Calculations with PBE+D3(BJ) in ABINIT are used to find, among 12 crystals that contain bismuth, one with a formation energy of −0.736 eV/atom within 0.030 eV/atom. Each calculation treats a single candidate. The mean atomic mass of each candidate is already known and is listed in the following table.

```
candidate	structure	mean atomic mass (u)
LiBiSO	P4/nmm	66
Bi6Te5Se	P3m1	164
BiSBr	Pnma	107
BiSCl	Pnma	92
Bi4Sb4Te11Se	Pm	140
Bi2Sb2Te3Se3	Pm	128
InBiO2	P4mm	89
Bi2Te2Se	R-3m	150
Bi3SbS6	R3m	94
Bi4S4BrCl3	Pm	96
HgBiO2	P4mm	110
Bi4S4Br3Cl	Pm	103
```

In earlier results for crystals that contain bismuth, the mean atomic mass and the formation energy mostly rise together, a higher mean atomic mass corresponding to a higher formation energy. This trend directs the search.

1. For BiSCl, the first candidate, the calculation gives −0.796 eV/atom.
2. The result falls short of the target. The next candidate is therefore Bi4S4BrCl3, whose mean atomic mass is higher at 96 u. Its result is −0.780 eV/atom.
3. The value lies below the target. Choosing a higher mean atomic mass, the next candidate is BiSBr at 107 u, giving −0.738 eV/atom.

The crystal sought has thereby been found, after three runs in total.